At which biaxial strain in the (0001) plane does the density of states near the Fermi level of TmAgGe (P-62m) come to 3.86 states/eV per atom, within 0.01 states/eV per atom? I settle this with LDA calculations in VASP 6.6.1. The set of settings I can compute is fixed to -4.5, -3, -1.5 and 0 %, and no other setting can be checked.

I start at 0 %. The result is 3.93 states/eV per atom. I began at the extreme setting of the range. That result was above the target, which leaves only the settings on one side. With −1.5 % I get 3.90 states/eV per atom.

From a straight line through the last two results, I expect the target near −3.5 %. At −3 %, the nearest setting I can use, the result is 3.86 states/eV per atom. That meets the target of 3.86 states/eV per atom within the tolerance, and the search ends after three runs.